## Finding the biaxial strain in the (001) plane that gives AlGaIn4As6 (Cm) a chosen density

We want to find the biaxial strain in the (001) plane at which the density of AlGaIn4As6 (Cm) comes to 5.17 g/cm³, to within 0.01 g/cm³, and use PBEsol calculations in VASP for this purpose. We cannot choose the setting freely, because runs are possible only at -1.6, -0.8, 0, +0.8 and +1.6 %.

At 0 %, the starting point, the result is 5.28 g/cm³. Our current result is too high. We know from physics that stretching a crystal usually lowers its density. This points to +0.8 % as the next setting, and the calculation gives 5.23 g/cm³.

The linear estimate from the last two runs is about +1.76 %. The nearest available setting is +1.6 %, and there the value is 5.17 g/cm³. This agrees with the target within the tolerance, which concludes the search.